Runs with r2SCAN in VASP determine at which pressure the volume per atom of AlCo (CsCl type) comes to 10.901 Å³, within 0.020 Å³. Only the settings 0, 3, 6 and 9 GPa are accessible to the calculations.

A first run at 3 GPa gives 11.065 Å³. The result so far is too high. The search continues on the side indicated by the fact that pressure lowers the volume per atom, with 9 GPa giving 10.772 Å³. A straight line through the last two runs reaches the target at about 6.4 GPa. The nearest available setting, 6 GPa, gives 10.913 Å³. The result is within tolerance, which ends the search after three runs.